This part of the data set records a search for the share of O replaced by Se that brings the distance to the site's neighbours of Sr2TiO4 (I4/mmm) to 2.5559 Å, to within 0.0200 Å, using calculations with HISS in the unnamed plane-wave code. Because runs are possible only at 0, 2.78, 5 and 12.5 %, any setting outside this list lies beyond what the data set can address.

At 0 %, the starting point, the calculation yields 1.9634 Å. The search began at one end of the settings, where the result turned out too low. Only one direction was left open after that, and the following run, at 2.78 %, gave 2.5185 Å.

The previous step was in the right direction but too small. A run further on, at 5 %, returns 2.5637 Å. This meets the target of 2.5559 Å within the tolerance, and the search stopped after three runs in total.